Which biaxial strain in its plane gives MoS2 (single layer) a minimum direct gap of 1.555 eV? The tolerance is 0.020 eV. Runs with PBE in VASP 6.6.1 settle this. Runs are available only at the following settings: 0, +1.2, +2.4 and +3.6 %.

Run one is at 0 %. It gives 1.684 eV.

The first setting tried was the outermost one available. The value it produced was too high. Only one direction is left open. The next run uses +2.4 % and returns 1.438 eV.

The last two runs define a straight line. It meets the target at about +1.3 %. At +1.2 %, the nearest setting, the value is 1.556 eV.

This lies within the tolerance, and the search ends.